Locating a prescribed electron affinity within a set of films that contain aluminium

Among 13 films that contain aluminium, the aim is to find one with an electron affinity of 2.71 eV, within 0.08 eV. The electron affinity is calculated with PBEsol in VASP, one candidate at a time. Before these calculations, all structures had been relaxed with PBE. Earlier calculations give the band gap of each candidate. The values are listed below.

```
candidate         crystal structure    film  band gap (eV)
LiAlO2(11-20)                  R-3m   5.7 Å           3.51
YAlN2(11-20)                    R3m   6.8 Å           1.41
Al4SbAsP2(010)                   Cm   4.1 Å           1.92
Sc2AlN3(10-10)                P-3m1   8.1 Å           0.76
Al2GaIn2As5(010)                 Cm   8.4 Å           1.16
Al2PN(11-20)                    R3m   8.7 Å           0.71
InAlSb2(11-20)                 P3m1   9.1 Å           1.00
GaAlAs2(11-20)                  R3m  10.2 Å           0.77
AlGaInAs3(010)                 Imm2   6.2 Å           0.28
CaAl2SiPb(11-20)               P3m1   8.7 Å           0.19
AlCuS2(110)                   I-42d   7.5 Å           1.77
Al2SbAs(11-20)                  R3m  10.6 Å           0.50
AlCuO2(11-20)              P6_3/mmc   7.2 Å           1.47
```

In films that contain aluminium, the electron affinity and the band gap have mostly varied in opposite directions in earlier results. The search relies on this tendency when choosing candidates.

The calculation begins with YAlN2(11-20) and yields 2.17 eV. The value falls short of the target, so the search moves to a smaller band gap. The next candidate, Al2PN(11-20), has 0.71 eV. It yields 4.34 eV. Drawing a straight line through the two latest results gives a band gap of roughly 1.24 eV. Among those left, Al2GaIn2As5(010) lies nearest, at 1.16 eV. It yields 3.98 eV. The search ends without a match. The results so far and the rule that guided the search put the band gap of the wanted crystal between 1.16 eV and 1.41 eV. None of the untried candidates falls in that range. The closest result was that of YAlN2(11-20), at 2.17 eV.